Using UPET at the PET-MAD-S 1.6 level, we searched for the biaxial strain in the (0001) plane giving YSc2InN4 (R3m) a mean nearest-neighbour distance of 2.288 Å, within 0.001 Å. The settings open to us are limited to -0.75, 0, +0.75 and +1.5 %.

Starting at 0 %, we obtain 2.297 Å. Because stretching a crystal usually moves its atoms apart, a result that is too high calls for a move towards -0.75 %. That run gives 2.288 Å. Close enough to 2.288 Å, so the search is complete.